We search 13 crystals that contain titanium for a Young's modulus of 82.10 GPa, within 10.00 GPa. The calculations use SevenNet-0 in SevenNet. One candidate is done at a time.

We start from known values. Earlier calculations give the following formation energy for the candidates:

| candidate | structure | formation energy (eV/atom) |
|---|---|---|
| Ba3TiTa2O9 | P-3m1 | -3.03 |
| TiNbN2 | P4/mmm | -1.36 |
| Hf2TiC2O | I4/mmm | -1.50 |
| Ti2Al5CoCuIr | Pm | -0.56 |
| Ti2AlCu | P3m1 | -0.15 |
| HfTiNbN3 | P3m1 | -1.52 |
| TiGe2SnO8 | Cmmm | -1.98 |
| ZrHfTiN3 | Imm2 | -1.76 |
| Ti4CrFe2Ir | R3m | -0.54 |
| HfTi2N3 | R32 | -1.54 |
| Ti2CoNi2Si4 | P3m1 | -0.63 |
| TiNbRuMo | F-43m | -0.43 |
| Ti4CrN5 | Immm | -1.50 |

In crystals that contain titanium, the Young's modulus is mostly lower where the formation energy is higher. Earlier results show this, and we use it to choose.

Ti4CrN5 is calculated first. It gives 289.07 GPa.

The last result is too high. So a crystal with a higher formation energy is next: TiNbRuMo, with -0.43 eV/atom. It gives 84.08 GPa.

That is close enough to 82.10 GPa. This crystal is the answer.